The biaxial strain in the (0001) plane at which WMoSe2S2 (P-6m2) reaches a target minimum direct gap

For WMoSe2S2 (P-6m2), we search for the biaxial strain in the (0001) plane at which the minimum direct gap equals 1.55 eV within 0.02 eV. All runs use GFN1-xTB in tblite. Only -0.75, 0, +0.75 and +1.5 % are available as settings for the runs.

We start at 0 % and obtain 1.42 eV. This falls short of the target, and one point cannot tell the direction. A second run at +1.5 % gives 1.21 eV.

A straight line through the last two runs reaches the target at about -0.93 %. The nearest available setting, -0.75 %, gives 1.54 eV. That is close enough to the target 1.55 eV, and the search ends. It takes three runs in total.